Sought is the crystal among 11 crystals of space group I-42m with a band gap of 2.00 eV, within 0.10 eV. The band gap is calculated one candidate at a time with PBEsol in GPAW 26.7.0.

The mean nearest-neighbour distance of each candidate is known from earlier calculations and is listed below.

| candidate | mean nearest-neighbour distance (Å) |
|---|---|
| Mg2ScCuS4 | 2.362 |
| Ga2CdSnAs4 | 2.517 |
| AlInTl2Se4 | 2.667 |
| V2FeCoNi6Pd6 | 2.563 |
| Mg2AlAgSe4 | 2.470 |
| Zn2InCuSe4 | 2.433 |
| Al3InAs4 | 2.479 |
| Hf3SnO8 | 2.037 |
| K3NbO8 | 1.824 |
| NaAlCd2Te4 | 2.713 |
| KLaZr2O6 | 2.188 |

The choice is guided by a trend seen in earlier results for crystals of space group I-42m: as the mean nearest-neighbour distance rises, the band gap mostly falls.

For KLaZr2O6, the first candidate, the band gap comes out as 3.71 eV. Since the value is too high, Ga2CdSnAs4 is calculated next for its larger mean nearest-neighbour distance of 2.517 Å. The result is 0.00 eV. From a straight line through the two latest results, a mean nearest-neighbour distance of about 2.340 Å is expected. Of the remaining crystals, Mg2ScCuS4 (2.362 Å) is nearest, giving 1.96 eV. The crystal sought is thus identified after three runs.